This page tracks a search for the biaxial strain in the (001) plane that brings the strain normal to the plane of Ta3Nb3CN5 (Cm) to -1.10 % within 0.10 %, with each run done in VASP at the PBEsol level. Runs are only possible at the following settings: -1.6, -0.8, +0.8 and +1.6 %.

At +0.8 %, the first calculation yields -0.53 %. Our current value is too high. Physics points the way here: a crystal that is stretched in a plane usually gets thinner across it. Following that, we moved to +1.6 % and obtained -1.03 %. With that, the result sits within the tolerance of the target, and the search closes after two runs.